This search covers 10 crystals that contain aluminium. The target is a band gap of 2.50 eV, with a tolerance of 0.10 eV, and I calculate the candidates singly with r2SCAN in the unnamed plane-wave code. Before choosing, I collected the mean nearest-neighbour distance of each candidate from earlier calculations, as shown in the following table.

| candidate | structure | mean nearest-neighbour distance (Å) |
|---|---|---|
| AlCu2 | P4/nmm | 2.4659 |
| Al2Ni3Pt3 | Fmmm | 2.6048 |
| ScAlIn4N6 | P3m1 | 2.0741 |
| HfAl2SnO6 | P4/mmm | 1.9774 |
| Al3InAsP3 | Pmm2 | 2.4126 |
| Al2InN3 | P-3m1 | 2.0962 |
| Al4CN2O | I-42m | 1.9068 |
| AlGaCuAgTe4 | I-4 | 2.6150 |
| MgAl3B8 | Fmmm | 1.9487 |
| TaAl2W | P4/mmm | 2.7693 |

To choose the next candidate, I relied on earlier results for crystals that contain aluminium: in these, a larger mean nearest-neighbour distance mostly comes with a smaller band gap.

The first candidate is Al2Ni3Pt3, with a band gap of 0.00 eV. The value is too low. So the next pick is MgAl3B8, whose mean nearest-neighbour distance is smaller, at 1.9487 Å. It gives 0.00 eV. Since the result is too low, I moved to Al4CN2O, whose mean nearest-neighbour distance is smaller at 1.9068 Å. The result is 2.48 eV. With this result, I have found the crystal I was looking for, after three runs.